Here the target is a lattice parameter a of 5.775 Å for Cs (bcc), within 0.030 Å, and the quantity we vary is the share of Cs replaced by K. Calculations are done with SCAN in VASP. Keep in mind that calculations are available only at 0, 25, 50 and 75 %, so the answer has to be one of these settings.

The first run, at 0 %, gives 6.181 Å. Result of the first run, at an extreme setting: too high. Settings on one side are therefore excluded, and 25 % is run next. It gives 5.980 Å. The linear estimate through the last two runs is about 50 %. At 50 %, the nearest setting available, the result is 5.782 Å. This is within the tolerance, so the search stops here.